### Searching crystals that contain chlorine for a given volume per atom

Here is the search for a volume per atom of 37.76 Å³, within 0.60 Å³, among 9 crystals that contain chlorine. Each candidate was calculated in turn with PET-OMat-S in UPET.

Here are the known values of the mean atomic mass for all the candidates.

| candidate | structure | mean atomic mass (u) |
|---|---|---|
| CsAgCl2 | P-3m1 | 77.9 |
| K2TaCl6 | Fm-3m | 52.4 |
| Sr2SbCl | P3m1 | 83.1 |
| K2NaSbCl6 | Fm-3m | 43.6 |
| K2Na4MnCl8 | I4/mmm | 33.9 |
| Na2Ti3Cl8 | R-3m | 36.4 |
| InTlGeI3Cl3 | R3m | 97.7 |
| KMoAsCl2 | P-6m2 | 56.2 |
| Y2Mn2N3Cl3 | P-6m2 | 43.6 |

Among crystals that contain chlorine, a higher mean atomic mass has mostly gone with a larger volume per atom in earlier results. That steered which candidate I picked next.

First up was CsAgCl2, with a result of 30.79 Å³. With the result too low, InTlGeI3Cl3 came next because of its higher mean atomic mass (97.7 u). It gave 37.51 Å³. This one fits, and the search ended after two runs.